At what share of Zn replaced by Cd does the volume per atom of ZnO (wurtzite) reach 12.640 Å³, to within 0.300 Å³? We answer this with calculations using r2SCAN in the unnamed code. Runs are available only at 0, 33.3, 50, 83.3 and 100 %, and no intermediate settings may be used.

Our first run is made at 83.3 %, and it gives 15.424 Å³.

This is too high, and a single run does not tell us which way to go, so we make a second run at 50 %. It gives 13.838 Å³.

The straight line through the two latest runs meets the target at about 25 %. Taking the nearest available setting, 33.3 %, we find 13.099 Å³.

The value moved the right way, though not far enough. A run further on, at 0 %, gives 11.809 Å³.

The settings 0 % and 33.3 % are neighbours among those available, and the target of 12.640 Å³ lies between their results, yet neither result falls within the tolerance. The closer of the two is 33.3 %, with 13.099 Å³. A straight line drawn between the two results would reach the target at about 21 %.

The table below lists all the runs described above, in the order in which they were made.

| share replaced (%) | volume per atom (Å³) |
|---|---|
| 83.3 | 15.424 |
| 50 | 13.838 |
| 33.3 | 13.099 |
| 0 | 11.809 |